Goal: a volume per atom of 16.596 Å³ (within 0.004 Å³) for TiSiGeO6 (P2), to be reached by adjusting the strain along [010] under uniaxial stress. All runs used rigid-ion Morse in LAMMPS 22 Jul 2025. The runs were limited to -3, -2, -1 and 0 %. No other settings were possible.

The series began at 0 %, with a result of 16.624 Å³. Since the value was too high and stretching a crystal usually gives it more volume, the setting was moved to −1 %. That run gave 16.599 Å³. The search ended here, since the result was inside the tolerance. Total: two runs.